**Selecting among films with (110) faces by band gap**

The task is to find which of 11 films with (110) faces has a band gap of 0.834 eV, within 0.200 eV. The band gap is computed with r2SCAN+rVV10 in the unnamed plane-wave code, one candidate at a time. The table below lists the mean nearest-neighbour distance of each candidate, taken from earlier calculations.

| candidate | crystal structure | film | mean nearest-neighbour distance (Å) |
|---|---|---|---|
| NiSn(110) | Pnma | 9.6 Å | 2.497 |
| Cu4SeO(110) | P-43m | 6.6 Å | 1.943 |
| NiCu2(110) | fluorite | 7.5 Å | 2.328 |
| Y2Si2O7(110) | C2/m | 16.1 Å | 1.733 |
| BeNi(110) | CsCl type | 7.3 Å | 2.214 |
| Cs2SiF6(110) | Fm-3m | 6.3 Å | 1.988 |
| Mn2As2O7(110) | C2/m | 5.2 Å | 1.753 |
| Ta2Ni3(110) | P4/nmm | 8.9 Å | 2.481 |
| MgSc(110) | CsCl type | 7.6 Å | 3.059 |
| TiO2(110) | Pbcn | 7.0 Å | 1.825 |
| BP(110) | zinc blende | 20.9 Å | 1.946 |

In earlier results for films with (110) faces, candidates with a larger mean nearest-neighbour distance mostly showed a smaller band gap. That trend guides the selection here.

1. The calculation for BeNi(110), our first candidate, returns 0.000 eV.
2. Too low. We move to a crystal with a smaller mean nearest-neighbour distance, namely BP(110) (1.946 Å), which gives 0.576 eV.
3. According to a straight line through the two most recent results, the target corresponds to a mean nearest-neighbour distance of about 1.826 Å. The candidate closest to this value is TiO2(110), with 1.825 Å, and it produces 3.294 eV.
4. The last two results, joined by a straight line, indicate a mean nearest-neighbour distance of about 1.935 Å. The next candidate is therefore Cu4SeO(110), whose mean nearest-neighbour distance of 1.943 Å is closest, and the calculation gives 0.723 eV.

That meets the requirement, and this crystal is the one the search was after. The search took four runs.